The question addressed is which of 12 films that contain hafnium reaches an electron affinity of 2.356 eV, within 0.100 eV. The electron affinity is obtained candidate by candidate from PBEsol calculations in GPAW 26.7.0.

The candidates and their band gap, as known from earlier calculations, are given in the table below.

| candidate | crystal structure | film | band gap (eV) |
|---|---|---|---|
| MgHf2O5(001) | Cmcm | 10.4 Å | 3.652 |
| HfTeO(11-20) | P3m1 | 3.5 Å | 2.089 |
| BaLaHfBiO6(001) | – | 9 Å, Bi at the surface | 2.816 |
| Hf3V2O10(001) | – | 8 Å, V at the surface | 0.683 |
| BaHfTe3(100) | Pnma | 12.0 Å | 0.580 |
| CaHfO2F2(11-20) | R3m | 3.7 Å | 4.317 |
| HfTiO4(010) | Pc | 9.4 Å | 2.957 |
| ZrHfO4(110) | I4_1/a | 7.1 Å | 3.499 |
| ZrHfSe4(100) | I-4m2 | 5.3 Å | 0.771 |
| RbHfAgTe3(010) | P2_1/m | 12.5 Å | 0.951 |
| HfZnO3(11-20) | R3c | 10.6 Å | 2.905 |
| SrHf2PbO6(100) | I-42m | 5.7 Å | 3.721 |

For films that contain hafnium, earlier results indicate that the electron affinity is mostly smaller where the band gap is larger. This trend is used to choose the next candidate.

The first candidate is MgHf2O5(001), with a calculated electron affinity of 1.784 eV. As the result falls short of the target, the next candidate should have a smaller band gap. HfTiO4(010), at 2.957 eV, is chosen and yields 4.662 eV. A linear estimate from the last two results places the target near a band gap of 3.514 eV. The nearest remaining candidate is ZrHfO4(110), with 3.499 eV, which yields 2.337 eV. It is thus the crystal that was sought, and the search ends here.